At what thickness of a film with (11-20) faces does the mean nearest-neighbour distance of VN (WC type) reach 1.970 Å, within 0.002 Å? Calculations with PET-OMAD-S in UPET 0.3.1 answer this. For this search, the available settings are 4.1, 5.5, 6.9 and 8.2 Å. Values in between cannot be calculated.

The search begins at 6.9 Å, with a result of 1.959 Å. That is too low. One run does not show which way to go. So a second run follows at 5.5 Å. It gives 1.936 Å.

The change went the wrong way. So the next run is at 8.2 Å. The result is 1.971 Å. It meets the tolerance. In total the search took three runs.